Goal: which of 12 crystals that contain phosphorus has a longitudinal speed of sound of 13.1 km/s, within 0.1 km/s? Longitudinal speed of sound calculated one candidate at a time, with HSE06 in VASP. Candidates and their mean atomic mass, known in advance:

```
candidate	mean atomic mass (u)
InP (wurtzite)	73
Cd2SiGeP4 (I-4)	56
CdSiP2 (I-42d)	51
GaP (wurtzite)	50
CsZnP (P-6m2)	76
CaMg2AsP (P3m1)	39
B2PN (P-4m2)	17
MgSiP2 (I-42d)	29
Mg2SiPbP4 (I-4)	51
NbRuP (half-Heusler)	75
ScCdPS (R3m)	55
Mg2Ge2SbAs2P (C2)	62
```

For crystals that contain phosphorus, a higher mean atomic mass mostly goes with a lower longitudinal speed of sound. That is from earlier results. We use it to pick the next candidate. Started with Mg2Ge2SbAs2P. Got 4.9 km/s. Under target, so lower mean atomic mass next. Candidate B2PN, mean atomic mass 17 u. Result: 13.1 km/s. This crystal is the one we wanted. Search done after two runs.